The aim is to identify, among 10 films with (11-20) faces that contain tellurium, a crystal whose ionisation energy is 5.4 eV within 0.1 eV. Candidates are calculated sequentially with PBEsol, using Quantum ESPRESSO. For each candidate, the band gap from earlier calculations is given in the following table.

| candidate | crystal structure | film | band gap (eV) |
|---|---|---|---|
| Pb5Te2Se2S(11-20) | R3m | 8.8 Å | 1.0 |
| Mg2Cd3Te5(11-20) | R3m | 6.9 Å | 1.8 |
| AgInTe2(11-20) | R3m | 6.9 Å | 0.4 |
| Hg5Te3Se2(11-20) | R3m | 9.0 Å | 0.6 |
| MgZnHgTe3(11-20) | P3m1 | 11.2 Å | 1.2 |
| Mg2TeS(11-20) | – | 9 Å, S at the surface | 2.7 |
| ZnHg4Te5(11-20) | R3m | 4.5 Å | 1.4 |
| AlCuTe2(11-20) | P3m1 | 6.4 Å | 0.2 |
| SnPbTeSe(11-20) | R3m | 8.7 Å | 0.7 |
| Hg3Te2S(11-20) | P3m1 | 6.7 Å | 0.7 |

Earlier results for films with (11-20) faces that contain tellurium show that those with a larger band gap mostly have a higher ionisation energy. This guides the choice of candidates.

SnPbTeSe(11-20) is calculated first. Its ionisation energy is 4.6 eV.

This is below the target, so a crystal with a larger band gap is taken next: Mg2Cd3Te5(11-20), with a band gap of 1.8 eV. It gives 5.4 eV.

This lies within the tolerance, which identifies this crystal as the one sought.